**A target mean nearest-neighbour distance among crystals of space group Pmm2**

Among 13 crystals of space group Pmm2, we look for one with a mean nearest-neighbour distance of 2.492 Å, to within 0.030 Å. Candidates are calculated one after another with LAK in VASP.

The following table lists the mean atomic mass of the candidates, which is known beforehand.

```
candidate   mean atomic mass (u)
CaHf2PbO6                     70
ZrTi2Pb3O9                    64
AlGa2InSb4                    96
MgZn3Se4                      67
Al4As3P                       45
Ni2WMo                        99
MgZn3Te4                      91
ZnCdSeS                       72
MgZn3O4                       36
Ca3SbAs                       63
MgZn3S4                       44
TaNbN2                        75
PtRu3                        125
```

Among crystals of space group Pmm2, a higher mean atomic mass has mostly gone with a larger mean nearest-neighbour distance in earlier results. The search uses this as a guide.

ZrTi2Pb3O9 is calculated first and gives 2.031 Å.

Too low. Next is a crystal with a higher mean atomic mass, namely Ni2WMo (99 u), which gives 2.622 Å.

The linear estimate from the last two results is a mean atomic mass of about 91 u. The closest remaining candidate is MgZn3Te4, at 91 u, which gives 2.709 Å.

MgZn3Te4 breaks the rule of thumb: its result is further from the target. Other factors than the mean atomic mass matter here. The search continues. Since the value exceeds the target, we move to a lower mean atomic mass and take ZnCdSeS, whose mean atomic mass is 72 u. The result is 2.473 Å.

The result is within the tolerance, so this is the crystal that was looked for.